We seek the pressure at which BeO (wurtzite) has a density of 3.10 g/cm³, within 0.01 g/cm³. The answer comes from PET-OMAD-S calculations in UPET. The calculations can be done at 0, 3, 6 and 12 GPa only.

A first run at 12 GPa gives 3.18 g/cm³. A value that is too high calls for a change of setting. Since pressure raises the density, the change went toward 3 GPa. This gave 3.06 g/cm³. The last two runs define a straight line. It meets the target near 6.0 GPa. The nearest setting we can use is 6 GPa, which gives 3.10 g/cm³. This meets the target of 3.10 g/cm³ within the tolerance. The search ends after three runs.